## Surface energy of BaSi (Cmcm) as a function of thickness of a film with (001) faces

At which thickness of a film with (001) faces does the surface energy of BaSi (Cmcm) reach 0.587 J/m², within 0.004 J/m²? PBE calculations in SIESTA 5.4.2 are used to find out. Only 6.2, 8.3, 10.4 and 12.5 Å can be used as settings for the runs.

The first run, at 8.3 Å, gives 0.608 J/m². The value is above the target. To see the direction of change, the next run is at 10.4 Å, which gives 0.585 J/m². The tolerance is met, and the search concludes.